Our target is a mean nearest-neighbour distance of 2.6165 Å for Sc6As2S (C2/m), with a tolerance of 0.0020 Å. The setting we vary is the thickness of a film with (110) faces, and each run uses r2SCAN in the unnamed code. Only the settings 3.5, 7, 10.6 and 14.1 Å can be used for runs.

The first run, at 3.5 Å, gives 2.5895 Å.

With the first result too low and the first setting already at the edge of the range, there is only one direction left to search. Running 7 Å next gives 2.6159 Å. That is close enough to 2.6165 Å to fall within the tolerance, and the search stops after two runs.